### Which biaxial strain in the (001) plane brings Al4Co2PtRu (Cmmm) to the set volume per atom

The question is at which biaxial strain in the (001) plane the volume per atom of Al4Co2PtRu (Cmmm) comes to 12.829 Å³, within 0.004 Å³. It is settled by SevenNet-0 calculations run in SevenNet 0.13.0. We can run at -1.5, -1, -0.5 and 0 %, nothing in between.

Starting at -1 %: 12.768 Å³. Next run: -0.5 %, chosen because the value is too low and stretching a crystal usually gives it more volume. It gives 12.796 Å³. A linear estimate from the last two runs points to about +0.09 %. The closest available setting, 0 %, gives 12.828 Å³. This is within the tolerance, so the search ends.